Here the search is over 9 crystals of space group I-4 for a formation energy of -1.0055 eV/atom, allowing 0.0500 eV/atom. The calculations are done one at a time with SevenNet-0 in SevenNet 0.13.0.

The mean nearest-neighbour distance values below come from earlier calculations, one for each candidate.

```
candidate   mean nearest-neighbour distance (Å)
Mg2SiSnAs4                                 2.49
Cu2ZnSnS4                                  2.34
Mg2SiSnP4                                  2.38
Mg2SiSnSb4                                 2.71
Al2CdS4                                    2.32
ZnAgPO4                                    1.74
Mg2SiSnN4                                  1.90
Zr2HfTiO8                                  1.99
MgGa2Se4                                   2.48
```

For crystals of space group I-4, earlier results show that those with a larger mean nearest-neighbour distance mostly have a higher formation energy. That helps decide which candidate to try next. First up is Mg2SiSnAs4, and its formation energy is -0.3167 eV/atom. That is too high, so the next candidate should have a smaller mean nearest-neighbour distance: Al2CdS4, with 2.32 Å. It gives -0.9892 eV/atom. So this is the one, and the search ends after two runs.